The question was at which pressure the density of Mg2ZnCdO4 (R3m) came to 5.73 g/cm³, within 0.01 g/cm³. This was answered by PBE calculations in VASP 6.6.1. Settings available for the runs: 0, 1.5, 3 and 4.5 GPa. Nothing in between could be run.

The first run, at 0 GPa, gave 5.62 g/cm³.

So far the result was too low. It is known that pressure raises the density. On that basis 3 GPa was chosen next. It gave 5.73 g/cm³.

That met the target within the tolerance. The search was closed after two runs.